## Finding a crystal with a set band gap among crystals of space group R3m

The task is to find, among 11 crystals of space group R3m, a crystal whose band gap is 0.837 eV to within 0.200 eV. Each candidate is calculated separately using VASP with HSE06. The starting point was a set of structures relaxed earlier with PBEsol. The mean atomic mass of each candidate is already known and is listed below.

```
candidate	mean atomic mass (u)
SrHfO3	62.8
Sc3PO7	25.3
Ga3PO7	32.0
AlInO3	38.0
GeSnTeS	87.8
Si3Ge	39.2
ScBiO3	60.4
Cs4SnTe3S	118.4
Al5SbAs4	55.6
AgBiTe2	143.0
Si3Ge4	53.5
```

Among crystals of space group R3m, earlier results show that a higher mean atomic mass mostly goes with a smaller band gap. I let this guide which candidate to try.

I started with Al5SbAs4. Its band gap comes out as 1.242 eV.

Above target, so the next candidate is ScBiO3, with a higher mean atomic mass of 60.4 u. It gives 4.153 eV.

For ScBiO3 the value moved the wrong way, contrary to what the rule of thumb suggests. So the mean atomic mass does not decide everything, and I carry on. Since the result is too high, I moved to Cs4SnTe3S, whose mean atomic mass is higher at 118.4 u. The result is 2.235 eV.

The value is above the target. I therefore chose AgBiTe2, with its higher mean atomic mass of 143.0 u, and got 0.827 eV.

This is the crystal I was looking for, so the search ends after four runs.